Using r2SCAN in VASP, we look for the strain along [001] under uniaxial stress at which Zn2Cd3Se2S3 (Cm) reaches a mean nearest-neighbour distance of 2.455 Å, allowing a deviation of 0.001 Å. Runs exist for 0, +0.75, +1.5 and +2.25 % and for no other settings, so the question has to be answered on this grid.

The search begins at 0 %, where the value is 2.444 Å.

As stretching a crystal usually moves its atoms apart, and the present value is too low, the search moves towards +1.5 %. With this setting we obtain 2.452 Å.

From a straight line through the two latest points, the target should lie near +2.06 %. The closest setting available, +2.25 %, yields 2.455 Å.

This is within the tolerance of the target, so the search ends here.